Using share of In replaced by Al to steer SrInSn (P6_3/mmc) toward a chosen mean nearest-neighbour distance

At which share of In replaced by Al does the mean nearest-neighbour distance of SrInSn (P6_3/mmc) reach 3.0222 Å, within 0.0060 Å? We answer this with PBEsol calculations in VASP 6.6.1. Only the settings 0, 25, 50, 75 and 100 % are available, so the search is limited to these values.

First setting: 50 %. Result: 2.9860 Å. Too low so far. To learn which way to move, we add a run at 75 %, which gives 2.9570 Å. A straight line through the last two runs reaches the target at about 19 %. The nearest available setting is 25 %, which gives 3.0180 Å. The result matches the target within the tolerance, so we stop here.